# A crystal with the wanted maximum zone-centre phonon frequency without LO shift among crystals with the rock-salt structure

The task is to find, among 13 crystals with the rock-salt structure, one whose maximum zone-centre phonon frequency without LO shift is 114.8 cm⁻¹, within 10.0 cm⁻¹. I calculate candidates one by one with PET-OMat-S in UPET 0.3.1.

Earlier calculations give the volume per atom for each candidate, listed below.

```
candidate,volume per atom (Å³)
NaBr,27.50
LiF,8.37
NaCl,23.09
ScSb,25.59
SnSb,29.50
NaH,14.09
BaS,33.66
BaTe,44.56
CeO,15.38
ZrS,17.86
CaO,14.17
MoN,10.22
MgSe,20.88
```

For crystals with the rock-salt structure, earlier results show the maximum zone-centre phonon frequency without LO shift mostly falling as the volume per atom rises. I use this to pick the next candidate. My first calculation is for LiF and gives 252.9 cm⁻¹. The value is too high. Next is MgSe, with a larger volume per atom of 20.88 Å³, and it gives 177.1 cm⁻¹. A straight line through the last two results puts the target at a volume per atom of about 31.16 Å³. Of the crystals left, SnSb comes nearest (29.50 Å³), and it gives 70.4 cm⁻¹. A linear estimate places the target at a volume per atom near 25.91 Å³. Among the remaining crystals, ScSb with 25.59 Å³ is closest. It gives 197.7 cm⁻¹. Going by a straight line through the last two results, the target lies near a volume per atom of 28.14 Å³. The closest remaining candidate is NaBr, at 27.50 Å³, which gives 121.7 cm⁻¹. That is within the tolerance, so this is the crystal the search was for.